Exercise: matching a minimum direct gap within a set of films with (11-20) faces that contain chlorine

Among 10 films with (11-20) faces that contain chlorine, we search for one with a minimum direct gap of 2.13 eV within 0.10 eV, calculating each candidate separately with PBE in VASP.

From earlier calculations we already have the mean nearest-neighbour distance for every candidate:

| candidate | crystal structure | film | mean nearest-neighbour distance (Å) |
|---|---|---|---|
| AlCuNCl(11-20) | P3m1 | 9.7 Å | 1.979 |
| RbLaCl4(11-20) | R-3m | 7.6 Å | 2.879 |
| CsRbICl(11-20) | R3m | 10.2 Å | 3.378 |
| LiCuCl2(11-20) | P3m1 | 3.9 Å | 2.257 |
| CsNaCl2(11-20) | R-3m | 4.4 Å | 2.848 |
| Mg2PCl(11-20) | P3m1 | 5.9 Å | 2.481 |
| CuCl(11-20) | wurtzite | 5.7 Å | 2.240 |
| Sn2SbCl(11-20) | R-3m | 4.5 Å | 2.828 |
| LiYNCl(11-20) | R3m | 3.5 Å | 2.131 |
| CsMgICl2(11-20) | – | 7 Å, I at the surface | 2.784 |

For films with (11-20) faces that contain chlorine, a larger mean nearest-neighbour distance mostly goes with a larger minimum direct gap, as earlier results show. We use this to choose.

We begin with CsMgICl2(11-20) and obtain 3.44 eV. Too high, then. Next is CuCl(11-20), whose mean nearest-neighbour distance of 2.240 Å is smaller, and it yields 2.17 eV. Since this crystal meets the target, the search is complete after two runs.